Using SevenNet-0 in SevenNet, we calculate the density of 11 crystals that contain osmium one after another until one reaches 7.850 g/cm³ within 0.300 g/cm³. We list the known mean atomic mass of all candidates below.

| candidate | structure | mean atomic mass (u) |
|---|---|---|
| ScVMnOs | F-43m | 85.27 |
| LiOsO3 | R-3c | 49.03 |
| ZrVMnOs | F-43m | 96.83 |
| YOs2 | P6_3/mmc | 156.46 |
| CsOs2O6 | Fd-3m | 67.71 |
| Os2As2O7 | Fd-3m | 58.39 |
| CoOs | P-3m1 | 124.58 |
| Os2P2NCl | Pc | 81.98 |
| Li2IrOsO6 | R-3 | 49.23 |
| OsSb2 | Pnnm | 144.58 |
| TaOsBi2O8 | I-4 | 76.43 |

In earlier results for crystals that contain osmium, the density is mostly higher where the mean atomic mass is higher. This guides which candidate we examine next. We start with CoOs, whose density comes out at 16.124 g/cm³. To bring the value down, we select LiOsO3, whose mean atomic mass of 49.03 u is lower, and obtain 7.947 g/cm³. This crystal is the one sought, and the search ends.